Calculations with PBEsol in VASP were used to find the biaxial strain in its plane at which WSeS (single layer) attains an electron affinity of 3.735 eV, within 0.009 eV. Only the values -1, -0.5, 0, +0.5 and +1 % can be sampled in the calculations.

At 0 %, the first calculation yielded 3.672 eV. As the value was too low and the direction of change was not yet known, a second run was made at -1 %. It gave 3.613 eV. A linear estimate from the last two runs places the target near +1.07 %. The run was made at +1 %, the closest setting available, and gave 3.801 eV. According to a straight line through the two latest results, the target lies at about +0.30 %. At +0.5 %, the nearest possible setting, 3.731 eV was obtained. The value agrees with the target of 3.735 eV within the tolerance, and the search was therefore stopped after four runs.